Out of 9 crystals that contain oxygen, the goal is one with a longitudinal speed of sound of 6.077 km/s, within 0.040 km/s. Candidates are calculated one after another with WC in SIESTA. Previous calculations have already provided the volume per atom of all candidates, as shown here:

| candidate | structure | volume per atom (Å³) |
|---|---|---|
| MgZnCd2O4 | P-4m2 | 14.0 |
| TaNbAl2O8 | Cm | 11.9 |
| ZnO | zinc blende | 11.8 |
| NiO | P4_2/mmc | 9.6 |
| TiCuO2 | R-3m | 11.0 |
| TiZn2PbO6 | R3 | 11.3 |
| ScInCu2O4 | P-3m1 | 13.2 |
| SnO2 | P4_2/mnm | 12.4 |
| BaTi2SnO6 | Amm2 | 12.8 |

For crystals that contain oxygen, previous results suggest that the volume per atom and the longitudinal speed of sound tend to move in opposite directions. So a candidate with a larger volume per atom is likely to have a lower longitudinal speed of sound. First up is ZnO, with a longitudinal speed of sound of 5.938 km/s. The result is below the target, so I moved to a crystal with a smaller volume per atom, namely TiCuO2 (11.0 Å³). That gives 6.569 km/s. Fitting a straight line to the last two results gives a volume per atom of about 11.6 Å³. The remaining candidate closest to that is TiZn2PbO6 (11.3 Å³), and it comes out at 6.050 km/s. So this crystal is the one, found after three runs.